# Selecting crystals of space group P3m1 that contain sulfur by their maximum zone-centre phonon frequency without LO shift: a worked example

Goal: among 14 crystals of space group P3m1 that contain sulfur, find one whose maximum zone-centre phonon frequency without LO shift is 302 cm⁻¹ within 10 cm⁻¹. Method: PBEsol calculations in GPAW, one candidate after another. Before choosing, we collect what is already known. Earlier calculations provide the bulk modulus for each candidate:

| candidate | bulk modulus (GPa) |
|---|---|
| Al2CS | 96.59 |
| BeHgS2 | 69.62 |
| GeSn2Te2S | 44.01 |
| Ge2SnS3 | 51.84 |
| Hg4TeS3 | 53.24 |
| Ge2SnSe2S | 49.22 |
| Cd2HgTeS2 | 52.59 |
| Zn3HgSeS3 | 68.11 |
| ZnHgS2 | 66.49 |
| CuAsS2 | 90.35 |
| Cd2HgTe2S | 46.02 |
| Mg2Hg2SeS3 | 55.82 |
| Cd2Hg2SeS3 | 57.61 |
| Cd2TeS | 49.09 |

To decide which candidate to try, we use what is known about crystals of space group P3m1 that contain sulfur. Earlier results show that those with a higher bulk modulus mostly have a higher maximum zone-centre phonon frequency without LO shift.

First, Mg2Hg2SeS3 is calculated. The result is a maximum zone-centre phonon frequency without LO shift of 344 cm⁻¹.

This is too high, so the next candidate should have a lower bulk modulus. We take Ge2SnS3, whose bulk modulus is 51.84 GPa. It gives 255 cm⁻¹.

Linear estimate: a bulk modulus of about 53.94 GPa. Nearest candidate left: Hg4TeS3, with 53.24 GPa. Result: 273 cm⁻¹.

The search stops after three runs without a result. According to the results so far and the guiding rule, the bulk modulus of the wanted crystal should lie between 53.24 GPa and 55.82 GPa. No candidate left untried lies within this interval. The closest value came from Hg4TeS3: 273 cm⁻¹.